### Searching crystals that contain scandium for a wanted density

The task is to find, among 13 crystals that contain scandium, a crystal with a density of 5.86 g/cm³ give or take 0.09 g/cm³. We work through the candidates one by one, using PET-MAD-S 1.6 in UPET 0.3.1. The table below lists the mean atomic mass of each candidate, which is already known.

```
candidate,structure,mean atomic mass (u)
Sc3AgN,Pm-3m,51
ScGaN2,Pmc2_1,36
Sc4AlN5,I4/mmm,28
Sc2TiAgN4,P-6m2,38
YScAl2N4,Cmmm,30
Sc2InN3,P3m1,41
YScAlInN4,Pmm2,41
Sc8AlInN10,P2/m,32
Sc2AlGaN4,R3m,30
ScAl3N4,P-43m,23
ScTaInC,P-6m2,88
ScInAu2S4,P222_1,85
KSc2AgS4,P2/m,46
```

We can use what earlier results tell us about crystals that contain scandium. In these, the ones with a higher mean atomic mass mostly also have a higher density, and this steers the search.

1. Our first calculation is for Sc2AlGaN4, with a result of 5.02 g/cm³.
2. We are too low, which points to a crystal with a higher mean atomic mass. With 41 u, Sc2InN3 fits, and it gives 4.59 g/cm³.
3. Sc2InN3 did not behave as the rule of thumb suggested: its result moved away from the target. So the mean atomic mass is not the whole story, and we keep searching. We are too low, which points to a crystal with a higher mean atomic mass. With 51 u, Sc3AgN fits, and it gives 5.04 g/cm³.
4. Too low. The next candidate should have a higher mean atomic mass, so we pick ScInAu2S4, with 85 u, and get 5.87 g/cm³.

With that, this crystal meets the target of 5.86 g/cm³, and no further candidates need checking.